**Search among crystals that contain phosphorus for a specified value of the density**

A density of 2.63 g/cm³, within 0.10 g/cm³, is sought among 11 crystals that contain phosphorus. For this purpose, the candidates are calculated individually with CP2K at the PBE+D3(BJ) level. The following table gives the known mean atomic mass of each candidate.

| candidate | structure | mean atomic mass (u) |
|---|---|---|
| MgSiAsP | R3m | 39.6 |
| AlGa3P4 | P-43m | 45.0 |
| Al3AsP2 | P3m1 | 36.3 |
| AlBP2 | P-4m2 | 24.9 |
| Al2AsP | R3m | 40.0 |
| GaP | wurtzite | 50.3 |
| GaB5P3N3 | Amm2 | 21.6 |
| Ga2AsP | Cm | 61.3 |
| GaP | R-3m | 50.3 |
| Ga2In5As6P | R3m | 85.3 |
| Ga4SbPN2 | I-42m | 57.5 |

Earlier results for crystals that contain phosphorus show that those with a higher mean atomic mass mostly have a higher density. This was used to guide the choice of candidates. The search is started with Ga2In5As6P, which gives 5.28 g/cm³. With the result above the target, MgSiAsP is selected next for its lower mean atomic mass of 39.6 u. This yields 2.96 g/cm³. The straight line through the latest two results reaches the target near a mean atomic mass of 33.1 u. Al3AsP2, whose mean atomic mass of 36.3 u is the closest of the remaining candidates, is calculated next and gives 2.86 g/cm³. This result is too high, so a crystal with a lower mean atomic mass is taken next: AlBP2, with a mean atomic mass of 24.9 u. It gives 2.66 g/cm³. This crystal is thus the one sought, and no further candidates were calculated. In total, four runs were made.